## Searching among crystals of three elements for a wanted elastic constant C13

Which of 11 crystals of three elements has an elastic constant C13 of 40.9 GPa, within 6.0 GPa? To find out, the elastic constant C13 is calculated for one candidate at a time with PBE in VASP 6.6.1. Before the search begins, it helps to recall the mean nearest-neighbour distance of each candidate, which earlier calculations have already provided. These values are given in the following table.

```
candidate,structure,mean nearest-neighbour distance (Å)
ZrMoN2,P-3m1,2.230
MgZn4S5,R3m,2.366
WMoSb2,P-6m2,2.744
LuTaO4,I-4m2,2.019
MnAs2O6,P-31m,1.908
Ga2InSb3,P6_3mc,2.727
TaMoN2,P6_3/mmc,2.205
Ga3As2N,P3m1,2.232
HfMoC,P3m1,2.187
K2ClF,P4/mmm,3.009
Na4BrCl3,I4/mmm,2.851
```

Among crystals of three elements, a larger mean nearest-neighbour distance has mostly gone together with a lower elastic constant C13 in earlier results, and the search uses this to decide which candidate to try. We start with HfMoC, for which the calculation gives 121.3 GPa. That result is too high, so a crystal with a larger mean nearest-neighbour distance comes next: Ga2InSb3, whose mean nearest-neighbour distance is 2.727 Å. It gives 19.8 GPa. The result falls short of the target. We therefore choose MgZn4S5, with its smaller mean nearest-neighbour distance of 2.366 Å, and the calculation gives 38.2 GPa. This is within the tolerance around the target of 40.9 GPa, so the crystal sought has been found.